Among 12 point defects in crystals that contain oxygen, a crystal with a change in volume per atom of 14.82 %, within 0.60 %, is sought. Candidates are calculated one after the other with CHGNet 0.3.0 in the chgnet package.

For each candidate, the distance to the site's neighbours has been determined in earlier calculations. These values are collected in the table below.

```
candidate  crystal structure                      defect  mean distance to neighbours (Å)
TiV2MoO10               P4mm                       5% Cl                            2.297
HfTiPb2O6               Pmm2                    16.7% Cl                            2.953
LiCrO2                  R-3m   P-doped, cell of 28 atoms                            2.330
ZnWO4                  F-43m                       25% V                            1.729
SiGeN2O                 P2_1                       25% S                            2.273
MgZn7O8                 Amm2                     6.25% N                            1.990
BaSrTi2O6               P4mm  In-doped, cell of 40 atoms                            2.154
GaInO3                   R32                     8.33% N                            2.083
NaMnO2                  C2/m  Pt-doped, cell of 32 atoms                            2.025
MgO                rock salt   N-doped, cell of 54 atoms                            2.111
Zr3N2O3               Cmc2_1                       25% C                            2.221
NbAlPb2O6               Pmm2                     8.33% N                            2.074
```

For point defects in crystals that contain oxygen, it is known from earlier results that a larger distance to the site's neighbours mostly goes with a larger change in volume per atom. Candidates are chosen with this in mind.

1. A first calculation was made for Zr3N2O3 with 25% C, giving 1.55 %.
2. To bring the result up, a candidate with a larger distance to the site's neighbours is needed. The next calculation is for HfTiPb2O6 with 16.7% Cl, with a distance to the site's neighbours of 2.953 Å, and gives 19.46 %.
3. The last result lies above the target, which points to a crystal with a smaller distance to the site's neighbours. P-doped LiCrO2, at 2.330 Å, produces 5.33 %.

The search has been concluded without a match. On the basis of the results obtained so far and the rule used to guide the search, the wanted crystal is expected to have a distance to the site's neighbours between 2.330 Å and 2.953 Å, but none of the untried candidates falls in that range. The closest result, 19.46 %, was obtained for HfTiPb2O6 with 16.7% Cl.